The question was which of 10 crystals of four elements reaches a density of 7.17 g/cm³ within 0.20 g/cm³, and we answered it by calculating one candidate at a time with PBEsol in VASP. The mean atomic mass, already known for every candidate, is listed below.

```
candidate,mean atomic mass (u)
GaCuSO (P3m1),45
GaCd2AgO4 (I-42m),58
Sr3Hf2SnO9 (P4/mmm),59
Zr2HfMoN4 (Pmm2),64
RuWSi3Ge (P4mm),74
HfW2MoN4 (P-3m1),87
YSc2In2N5 (R3m),48
ZrCrAgS4 (Imma),54
AlBiAsP (Pmm2),85
VMnP2Br2 (Pm),55
```

For crystals of four elements, earlier results show a higher density mostly where the mean atomic mass is higher, so this trend guides the search.

We started with GaCuSO, which gives 5.07 g/cm³.

Too low, so a higher mean atomic mass was needed next. VMnP2Br2, with a mean atomic mass of 55 u, yields 5.14 g/cm³.

As this falls short of the target, we moved to Zr2HfMoN4, a crystal with a higher mean atomic mass (64 u), which gives 9.50 g/cm³.

A straight line through the last two results puts the target at a mean atomic mass of about 59 u. Of the remaining candidates, Sr3Hf2SnO9 (59 u) comes nearest, and it gives 7.16 g/cm³.

The target, 7.17 g/cm³, is thus matched within the tolerance, and the search ends with this crystal after four runs.